### Finding a target mean nearest-neighbour distance among crystals that contain lithium

Among 11 crystals that contain lithium, which one has a mean nearest-neighbour distance of 2.596 Å, within 0.020 Å? I find out with PBEsol calculations in GPAW 26.7.0, one crystal at a time.

The mean atomic mass is known for all candidates. The table below shows it.

```
candidate  structure  mean atomic mass (u)
Li6CoCl8       Fm-3m                  25.6
Li5AgTe3       P-62m                  58.4
Cs2LiVS4        Fddd                  56.5
CaLiSb        P4/nmm                  56.3
Li4VH4          I4/m                   9.2
LiCdSn      P6_3/mmc                  79.4
Li2Ga           Cmcm                  27.9
LiBeCuIr       F-43m                  67.9
Li3PtSn4        P2/m                  86.3
LiRuP          P-62m                  46.3
Ba2Li2CS       P-6m2                  55.4
```

In earlier results for crystals that contain lithium, the mean atomic mass and the mean nearest-neighbour distance mostly rise together: a higher mean atomic mass usually means a larger mean nearest-neighbour distance. I let this guide the search. The first candidate is Li3PtSn4, and its mean nearest-neighbour distance comes out as 2.678 Å. Too high. The next candidate should have a lower mean atomic mass, so I pick LiCdSn (79.4 u), which gives 2.932 Å. With LiCdSn I am further from the target than before, against the rule of thumb. Mean atomic mass is not all that matters here, and I keep searching. Since the value is too high, I move to Ba2Li2CS, whose mean atomic mass is lower at 55.4 u. The result is 2.599 Å. So this crystal is the one I wanted, and I stop here.